The goal is the share of Sb replaced by As at which GaInSb2 (R3m) has a density of 5.575 g/cm³, to within 0.010 g/cm³. Runs use PBEsol in the unnamed code. Only the settings 0, 16.7, 66.7, 83.3 and 100 % are available for runs.

Starting at 0 %, the result is 5.628 g/cm³.
66.7 % is tried next and gives 5.547 g/cm³. It was the only direction left, because the first run used an extreme setting and its value was too high.
The runs at 0 % and 66.7 % lie on either side of the target. A run at 16.7 % in between gives 5.621 g/cm³.
The search ends without a match. The target of 5.575 g/cm³ falls between the results of the neighbouring settings 16.7 % and 66.7 %, and both miss it by more than the tolerance. 66.7 % comes closest, at 5.547 g/cm³. Linear interpolation puts the target near 48 %.